Out of 8 crystals of space group P-6 that contain oxygen, which one has a formation energy of −1.3434 eV/atom, to within 0.0500 eV/atom? I calculated the candidates one by one with PBE in GPAW 26.7.0.

For each candidate, the known mean atomic mass is given in the following table.

| candidate | mean atomic mass (u) |
|---|---|
| ZrTi5O6 | 36 |
| ZrNbO2 | 54 |
| HfWO2 | 99 |
| TiWO2 | 66 |
| ZrCrO2 | 44 |
| ZrWO2 | 77 |
| HfTiO2 | 65 |
| TiSnO2 | 50 |

Earlier results show that, for crystals of space group P-6 that contain oxygen, those with a higher mean atomic mass mostly have a higher formation energy. The choice of candidates follows this. I started with ZrWO2, whose formation energy comes out as −1.4228 eV/atom. That is too low, so the next candidate should have a higher mean atomic mass: HfWO2, with 99 u. It gives −1.3586 eV/atom. That is within tolerance, so this crystal is the answer to the search.